Aim: to find the thickness of a film with (110) faces at which the surface energy of Mg2SO (P4/mmm) reaches −0.146 J/m², within 0.020 J/m². Method: MACE-MPA-0 calculations in MACE. The available settings are limited to 4.9, 9.7, 14.6 and 19.4 Å, and each run uses one of these.

Run 1, at 4.9 Å, gives 0.013 J/m². The first run used an end setting of the range and its result was too high, so only settings on one side remain. The next is 14.6 Å, which gives −0.248 J/m². Since the target falls between the values at 4.9 Å and 14.6 Å, 9.7 Å is chosen next and yields −0.155 J/m². That lies within the tolerance, and no further runs are needed.

All calculations performed are summarised in the following table, in chronological order.

\begin{tabular}{lr}
\hline
thickness (Å) & surface energy (J/m²) \\
\hline
4.9 & 0.013 \\
14.6 & -0.248 \\
9.7 & -0.155 \\
\hline
\end{tabular}